## Se (P2_1/c) and biaxial strain in the (001) plane: a step-by-step search for a wanted volume per atom

This search asks which biaxial strain in the (001) plane gives Se (P2_1/c) a volume per atom of 29.12 Å³, with a tolerance of 0.02 Å³. The answer comes from a series of calculations with rev-vdW-DF2 in VASP 6.6.1. Only -1.5, -1, -0.5 and 0 % are available as settings for the runs, and any answer must be chosen from among them.

The first run is made at 0 % and gives a value of 29.43 Å³. Since the result so far is too high and since stretching a crystal usually gives it more volume, the sensible next step is -1 %. Running it gives 29.11 Å³. The result lies within the tolerance, which means the search is finished. Reaching 29.12 Å³ took two runs. For a more precise answer, interpolation between the runs puts exactly 29.12 Å³ at about -0.969 %.